Selecting by electron affinity from a set of sheets that contain molybdenum

The task is to find, among 10 sheets that contain molybdenum, one whose electron affinity is 4.423 eV to within 0.050 eV. Each candidate is calculated in turn with PBE+D3(BJ) in the unnamed code.

The table below lists the mean nearest-neighbour distance for each candidate, taken from earlier calculations.

```
candidate          form  mean nearest-neighbour distance (Å)
WMoO4          3 layers                                2.030
WMoSe2S2       5 layers                                2.444
WMoSe4         4 layers                                2.530
MoTeSe         4 layers                                2.597
WMo2S6     single layer                                2.405
NbReMoS6   single layer                                2.402
CdMoTeO6       2 layers                                1.874
MoSeS      single layer                                2.442
MoSe2      single layer                                2.529
WMoTe4     single layer                                2.740
```

We can be guided by a trend seen before in sheets that contain molybdenum: those with a larger mean nearest-neighbour distance mostly have a smaller electron affinity.

Our first choice is WMoSe2S2, which gives 4.119 eV. Since the value is too low, we look for a smaller mean nearest-neighbour distance. NbReMoS6, at 2.402 Å, gives 4.415 eV. We have found the crystal we were looking for, which ends the search.